### Adjustment of strain along [001] under uniaxial stress to obtain a given density in PdPtTe4 (P2_1/c)

The search described here concerns the strain along [001] under uniaxial stress at which the density of PdPtTe4 (P2_1/c) attains 9.40 g/cm³, allowing a deviation of 0.01 g/cm³. It relies on calculations with PBEsol, run in VASP 6.6.1. The set of permitted settings comprises -2.4, -1.2, 0, +1.2 and +2.4 % and nothing beyond these.

The first run, at 0 %, gives 9.45 g/cm³. It is known that stretching a crystal usually lowers its density. As the value at this stage is too high, the search proceeds to +1.2 %, which gives 9.42 g/cm³. A straight line through the last two runs reaches the target at about +2.0 %. The nearest available setting is +2.4 %, which gives 9.39 g/cm³. With this result the target of 9.40 g/cm³ is met within the tolerance, and the search is complete.